The isotopically pure lattice thermal conductivity at 300 K of MgGeN2 (R-3m) depends on the strain along [11-20] under uniaxial stress. We look for the strain along [11-20] under uniaxial stress at which it equals 17.68 W/(m K), within 0.10 W/(m K). All runs use PBEsol in VASP 6.6.1. Runs are possible only at the settings -1, -0.5, 0, +0.5 and +1 %.

Step 1: run at 0 %. The value is 19.46 W/(m K).

We are above the target. To find the direction, we make a second run at +0.5 %. It yields 18.46 W/(m K).

We draw a straight line through the last two results. It meets the target near +0.89 %. We run at +1 %, the closest setting, and get 17.70 W/(m K).

This is within the tolerance. The search ends here.